The target is a density of 4.403 g/cm³ for Ni2PCl (P-4m2), within 0.009 g/cm³. The corresponding biaxial strain in the (001) plane is located by a sequence of MACE-MPA-0 calculations in MACE. The set of settings at which runs are possible is limited to 0, +1, +2 and +3 %.

At 0 %, the first calculation yields 4.595 g/cm³. The current value is too high. It is known that stretching a crystal usually lowers its density. The search therefore moves to +1 %, which yields 4.529 g/cm³. From a linear estimate based on the last two runs, the target lies at about +2.9 %. The next run is therefore made at +3 %, the nearest available setting, and gives 4.405 g/cm³. Since this is within the tolerance, the search terminates here, having required three runs.